# Search for the biaxial strain in the (0001) plane that gives ZrAs (P6_3/mmc) the wanted volume per atom

Calculations with r2SCAN (unnamed code) were used to establish which biaxial strain in the (0001) plane brings the volume per atom of ZrAs (P6_3/mmc) to 20.790 Å³, with a tolerance of 0.040 Å³. Only the settings 0, +1.2, +2.4 and +3.6 % were accessible in the calculations.

The first run, at +3.6 %, gives 21.342 Å³. Because stretching a crystal usually gives it more volume, a result that is too high points to +2.4 % as the next setting. That run gives 21.052 Å³. Joining the last two runs by a straight line gives an estimate of about +1.3 %, and the closest setting that can be used, +1.2 %, gives 20.766 Å³. This lies within the tolerance, so the search ends here.

All runs described above are listed below in the order in which they were made.

| strain (%) | volume per atom (Å³) |
|---|---|
| 3.6 | 21.342 |
| 2.4 | 21.052 |
| 1.2 | 20.766 |